The goal is a transverse strain of −0.197 % for LaGaO3 (Imma), with a tolerance of 0.050 %. We vary the strain along [001] under uniaxial stress and calculate each case with MACE-MPA-0+D3(BJ) in MACE. The available settings are limited to -1.5, -0.75, +0.75 and +1.5 %. Other settings cannot be computed.

The search begins at −1.5 %, and this run gives 0.479 %. Here the result is too high. Since a crystal that is stretched in one direction usually shrinks across it, we can tell where to look rather than guess. The next run uses +0.75 %, and it yields −0.226 %.

That is close enough to −0.197 %, and we can stop here. An interpolation between the runs puts the exact value of −0.197 % at about +0.657 %.